Among 14 films that contain copper, the search is for one with a maximum atomic spin moment of 1.8 μB within 0.1 μB, using PBEsol calculations in FLEUR MaX-R8.1, one candidate at a time. Relaxation of the crystal structures had been done beforehand with PBE.

Each candidate's density of states near the Fermi level, known from earlier calculations, appears in the following table.

```
candidate       crystal structure                     film  DOS within 0.2 eV of the Fermi level (states/eV per atom)
Ni2CuPt(110)                    –   8 Å, Cu at the surface                                                      1.542
Co2Cu(100)                   C2/m                    9.0 Å                                                      0.993
YZr2Cu3(110)                    –   7 Å, Zr at the surface                                                      1.465
NiCu(11-20)                  R-3m                    7.5 Å                                                      1.077
Ni3Cu3Pd2(111)                  –   8 Å, Cu at the surface                                                      1.271
MnZn2Cu(110)               P4/mmm                    7.7 Å                                                      0.620
CoCu(11-20)                  R-3m                    7.5 Å                                                      1.095
Ni2Cu3(111)                     –  10 Å, Ni at the surface                                                      1.043
Al2CoCu(110)               P4/mmm                   12.2 Å                                                      0.493
MnCu(11-20)                  R-3m                    9.0 Å                                                      0.866
Cu2Pd5(001)                     –  14 Å, Cu at the surface                                                      1.527
Ni2Cu(111)                      –  12 Å, Cu at the surface                                                      1.317
CuRh(11-20)               WC type                    8.0 Å                                                      1.350
FeNiCu3(001)                    –  11 Å, Fe at the surface                                                      0.743
```

In earlier results for films that contain copper, the maximum atomic spin moment is mostly smaller where the density of states near the Fermi level is higher. This is used to choose the next candidate.

The search opens with MnZn2Cu(110), which gives 3.6 μB. With the result too high, NiCu(11-20) is chosen for its higher density of states near the Fermi level of 1.077 states/eV per atom. It yields 0.5 μB. A straight line through the last two results puts the target at a density of states near the Fermi level of about 0.885 states/eV per atom. Of those left, MnCu(11-20) comes nearest (0.866 states/eV per atom), and it gives 3.9 μB. From a linear estimate through the last two results, the target lies near a density of states near the Fermi level of 0.996 states/eV per atom. The closest remaining candidate is Co2Cu(100), at 0.993 states/eV per atom, which gives 1.8 μB. Here the search stops, since this crystal meets the target within the tolerance.